Screening crystals with the rock-salt structure for a target elastic constant C11

We looked for a crystal with an elastic constant C11 of 50.91 GPa, give or take 10.00 GPa, among 13 crystals with the rock-salt structure. Candidates were calculated one by one with PBEsol in VASP 6.6.1.

Earlier calculations have already provided the mean nearest-neighbour distance for all candidates. They are:

| candidate | mean nearest-neighbour distance (Å) |
|---|---|
| AlN | 2.0224 |
| CoH | 1.8240 |
| FeO | 2.1244 |
| TlI | 3.4424 |
| SmO | 2.4718 |
| NbP | 2.5099 |
| NbGe | 2.5995 |
| HfGe | 2.6827 |
| CeS | 2.7993 |
| EuSe | 2.9806 |
| ZrS | 2.5841 |
| FeTe | 2.6630 |
| PtS | 2.4869 |

Earlier results for crystals with the rock-salt structure show that those with a larger mean nearest-neighbour distance mostly have a lower elastic constant C11. This helps decide which candidate to try next.

The search begins with EuSe, at 142.27 GPa. That is too high, so next comes a crystal with a larger mean nearest-neighbour distance: TlI, at 3.4424 Å. It gives 46.83 GPa. This is the crystal the search was after, found after two runs.